This brief searches 12 crystals that contain phosphorus for an effective electron mass of 0.120 mₑ within 0.030 mₑ. Candidates are calculated one by one with PBE in GPAW. For each candidate, the band gap from earlier calculations is as follows.

| candidate | structure | band gap (eV) |
|---|---|---|
| Na4Zn4AsP3 | P-43m | 0.30 |
| PdP2 | C2/c | 0.34 |
| Y3ZnTlP4 | P-43m | 1.03 |
| Rb3PBr6 | Fm-3m | 2.54 |
| Li6AsP | P-6m2 | 0.65 |
| Mn2PCl | R-3m | 0.80 |
| Ga3As2P | P6_3mc | 0.49 |
| AlP | zinc blende | 1.63 |
| AlInP2 | P-4m2 | 1.58 |
| AlGa3SbP3 | R3m | 0.54 |
| Al2PN | Pmc2_1 | 0.56 |
| AlGa3AsP3 | R3m | 1.35 |

In crystals that contain phosphorus, as earlier results show, a larger effective electron mass mostly accompanies a larger band gap. The search uses this as a guide.

The first candidate is Ga3As2P, with an effective electron mass of 0.039 mₑ. The result falls short, so a larger band gap is tried: Li6AsP, at 0.65 eV, gives 0.294 mₑ. A linear estimate from the last two results places the target near a band gap of 0.54 eV. The closest remaining candidate is AlGa3SbP3, at 0.54 eV, which gives 0.101 mₑ. The search ends with this crystal, which meets the target after three runs.